Adjusting share of Br replaced by I to reach a chosen band gap in CsPbBr3 (cubic perovskite)

Goal: a band gap of 1.310 eV (within 0.003 eV) for CsPbBr3 (cubic perovskite), to be reached by adjusting the share of Br replaced by I. All runs used LDA in Quantum ESPRESSO. The crystal structures had been relaxed with r2SCAN before these calculations. Runs were possible only at 0, 33.3, 66.7 and 100 %.

Run 1 was made at 33.3 % and gave 1.340 eV.

Too high. With only one point the direction was not known, so a second run followed at 100 %, giving 1.310 eV. This result was close enough to the target of 1.310 eV, within the tolerance, and the search was finished.